Which of 9 crystals that contain zinc has a formation energy of -0.856 eV/atom, within 0.070 eV/atom? The formation energy is calculated for one candidate at a time, with LDA in GPAW.

The mean nearest-neighbour distance of each candidate is known from earlier calculations. The table below lists them.

```json
[
  {"candidate": "ZnSiP2 (I-42d)", "mean nearest-neighbour distance (Å)": 2.26},
  {"candidate": "ScZnAlO4 (Imma)", "mean nearest-neighbour distance (Å)": 1.94},
  {"candidate": "LuZnSn (half-Heusler)", "mean nearest-neighbour distance (Å)": 2.74},
  {"candidate": "Zn2CdTe2Se (I-4m2)", "mean nearest-neighbour distance (Å)": 2.55},
  {"candidate": "MgZnSn2O6 (R3)", "mean nearest-neighbour distance (Å)": 2.01},
  {"candidate": "Zn4SeS3 (P3m1)", "mean nearest-neighbour distance (Å)": 2.30},
  {"candidate": "MgZn4CdO6 (R3)", "mean nearest-neighbour distance (Å)": 1.95},
  {"candidate": "Zn3TeS2 (P3m1)", "mean nearest-neighbour distance (Å)": 2.33},
  {"candidate": "LiZn (R-3m)", "mean nearest-neighbour distance (Å)": 2.64}
]
```

The search relies on earlier results for crystals that contain zinc. In these, the formation energy is mostly higher where the mean nearest-neighbour distance is larger. Zn3TeS2 is calculated first. It gives -0.671 eV/atom. Too high. So the next pick has a smaller mean nearest-neighbour distance. Zn4SeS3, with 2.30 Å, gives -0.840 eV/atom. This crystal fits. The search is complete after two runs.